Finding the strain along [1-100] under uniaxial stress at which Al2O3 (R-3c) reaches a set density

For Al2O3 (R-3c), find the strain along [1-100] under uniaxial stress at which the density comes to 3.883 g/cm³ within 0.006 g/cm³. Each run is a calculation with PET-OMat-S in UPET 0.3.1. At settings other than -1.5, 0, +1.5 and +3 %, no runs are possible.

To begin, 0 % is tried, giving 3.869 g/cm³.

Here the value is too low. It is known that stretching a crystal usually lowers its density, so -1.5 % is chosen next. The run gives 3.901 g/cm³.

Neither -1.5 % nor 0 % gives a result within the tolerance, although the target of 3.883 g/cm³ lies between them and no setting exists in between. The nearer one is 0 %, which gives 3.869 g/cm³. Interpolating linearly, the target would be reached at about -0.7 %.